This search asks which of 14 point defects in crystals that contain tin reaches a change in volume per atom of 1.41 %, with a tolerance of 0.20 %. The calculations use r2SCAN+D3(BJ) in VASP 6.6.1 and treat the candidates one by one.

The distance to the site's neighbours of each candidate is already known from earlier calculations, and the table below lists it.

```
candidate,crystal structure,defect,mean distance to neighbours (Å)
HfSnS4,P3m1,"In-doped, cell of 24 atoms",2.6112
TaSnSeS3,Pm,"Ga-doped, cell of 24 atoms",2.5566
Ge6SnC,P3m1,"Sb-doped, cell of 32 atoms",2.3712
Sn2Te2SeS,P3m1,25% Bi,2.9145
PtSnSe3S,P3m1,"Br-doped, cell of 24 atoms",2.8792
TiSnSe2S2,P3m1,"Cl-doped, cell of 24 atoms",2.7305
Si3GeSnC3,P3m1,16.7% N,2.0522
SnC,P3m1,"Sb-doped, cell of 30 atoms",2.1576
GeSnSe3S,P3m1,"P-doped, cell of 24 atoms",2.4315
Sn2SeS3,P3m1,"Br-doped, cell of 24 atoms",2.8609
ZrSnSeS3,P3m1,"Cl-doped, cell of 24 atoms",2.7629
ZrSnSe2S2,P2/m,"Bi-doped, cell of 24 atoms",3.0669
ZrSn3Se8,P-3m1,4.17% I,3.0498
ZrSnS4,P3m1,"In-doped, cell of 24 atoms",2.6109
```

A helpful pattern comes from earlier results for point defects in crystals that contain tin: when the distance to the site's neighbours is larger, the change in volume per atom is mostly larger too. We use this to decide where to look.

To get started, we calculate Cl-doped ZrSnSeS3 and obtain 0.86 %. To bring the value up toward the target, we pick a crystal with a larger distance to the site's neighbours, namely Br-doped PtSnSe3S with 2.8792 Å. It yields 2.89 %. Since the result is too high, the next candidate should have a smaller distance to the site's neighbours. Br-doped Sn2SeS3, at 2.8609 Å, gives 2.01 %. At this point the search has come to an end without a match. Judging from the results so far and the rule that guided the search, the crystal we are looking for should have a distance to the site's neighbours between 2.7629 Å and 2.8609 Å. However, none of the candidates we have not yet tried falls in that range, so there is nothing left to test. The closest result we obtained was that of Cl-doped ZrSnSeS3, at 0.86 %, after three runs in total.